Problem: at which biaxial strain in the (0001) plane does the density of AlN (wurtzite) reach 3.112 g/cm³, within 0.009 g/cm³? We answer this with calculations using PBE in VASP 6.6.1. Runs are possible only at the settings -2, -1, 0, +1 and +2 %.

We begin at 0 %. The result is 3.201 g/cm³. The value so far is too high. We know that stretching a crystal usually lowers its density. This tells us which side to search. The next setting is +2 %, and it gives 3.113 g/cm³. The result agrees with the target 3.112 g/cm³ within the tolerance. We stop after two runs.